Target: a strain normal to the plane of −2.04 % for ZrCu (Cm), within 0.40 %, reached by adjusting the biaxial strain in the (100) plane. Method: MACE-MPA-0, in MACE 0.3.16. We can perform runs at -2.4, -1.2, +1.2 and +2.4 %, but at no other settings.

Starting at −2.4 %, the result is 3.91 %. So far the result is too high. It is known that a crystal that is stretched in a plane usually gets thinner across it. The search therefore continues with −1.2 %, and the calculation returns 1.95 %. A linear estimate from the last two points puts the target near +1.2 %, so the run is made at +1.2 %, the closest setting available, and gives −1.87 %. With this the target of −2.04 % is met within the tolerance, and the search is complete.